The aim is to find the biaxial strain in its plane that brings the mean nearest-neighbour distance of WMoS4 (single layer) to 2.384 Å with a tolerance of 0.001 Å. Calculations are carried out at the Stillinger-Weber level in LAMMPS. The settings considered here are limited to -0.5, 0, +0.5 and +1 %.

The first calculation, at -0.5 %, gives 2.377 Å.
The present value is too low. Because stretching a crystal usually moves its atoms apart, the appropriate next setting is 0 %, and this yields 2.384 Å.
This value meets the target within the tolerance, and no further calculations are required.